Search over pressure for Mg2Ni (P6_222), target lattice parameter c 12.4797 Å within 0.0400 Å, using SevenNet-0 in SevenNet. Settings other than 0, 5, 10, 15 and 20 GPa cannot be run.

Run 1, at 0 GPa, gives 13.2293 Å. Value too high. Because pressure usually shortens the lattice parameters, the search moves to 10 GPa. Result: 12.7727 Å. The last two points, joined by a straight line, give about 16.4 GPa. Closest available is 15 GPa, giving 12.6231 Å. By a linear estimate the target lies at about 19.8 GPa. Next run at 20 GPa, the nearest setting: 12.4947 Å. This meets the target: 20 GPa, with 12.4947 Å, after four runs.